The question is which of 9 crystals that contain magnesium reaches a maximum zone-centre phonon frequency without LO shift of 365 cm⁻¹, give or take 10 cm⁻¹. Each candidate gets its own PBEsol calculation in VASP 6.6.1.

Here is the bulk modulus of each candidate, from earlier calculations:

```
candidate,bulk modulus (GPa)
MgTe (rock salt),50.4
BaMg2Si2 (I4/mmm),53.3
MgCdC2O6 (R-3),109.1
Mg2Cd2TeSe3 (P3m1),46.4
Rb2MgZnF6 (P4/mmm),76.4
Mg3Zn2CdO6 (P31m),125.9
MgZnCdSe3 (P3m1),53.3
MgCd4Se5 (I-4m2),51.4
MgZnCd3Te5 (R3m),41.5
```

Here's a helpful pattern: among crystals that contain magnesium, the bulk modulus and the maximum zone-centre phonon frequency without LO shift tend to rise together. A higher bulk modulus mostly means a higher maximum zone-centre phonon frequency without LO shift. We begin with MgCd4Se5 and get a maximum zone-centre phonon frequency without LO shift of 295 cm⁻¹. Since the result is below the target, we pick BaMg2Si2 with its higher bulk modulus of 53.3 GPa. That gives 364 cm⁻¹. This one meets the target of 365 cm⁻¹ within the tolerance, which makes it the crystal we were after.